# The pressure at which La2Al6AuPt (Cm) attains a specified lattice parameter c

For La2Al6AuPt (Cm), the question is which pressure yields a lattice parameter c of 8.6385 Å, within 0.0070 Å. The answer is sought through PBE calculations performed with SIESTA. The runs were restricted to 0, 1, 2 and 4 GPa, and no other settings can be evaluated.

The first run, at 0 GPa, gives 8.7702 Å. At this stage the result is too high. It is known that pressure usually shortens the lattice parameters. The search therefore moves to 2 GPa, where the value is 8.7003 Å. From the last two runs, a linear estimate puts the target at approximately 3.8 GPa. The nearest setting that can be used is 4 GPa, which gives 8.6371 Å. This meets the target within the tolerance. The search concludes after three runs.